The aim of this part of the work was to locate the share of N replaced by C for which the maximum gap near the Fermi level of BN (wurtzite) equals 4.48 eV within a tolerance of 0.03 eV. The calculations were carried out with PBEsol in Quantum ESPRESSO 7.5. Since runs are possible only at 0, 4.17, 6.25 and 12.5 %, the answer is restricted to these values.

Starting at 4.17 %, we obtain 4.57 eV. With the value above the target and only one run available, we probed the dependence with a calculation at 6.25 %, which gives 4.49 eV. This value lies within the tolerance, so the search was complete after two runs.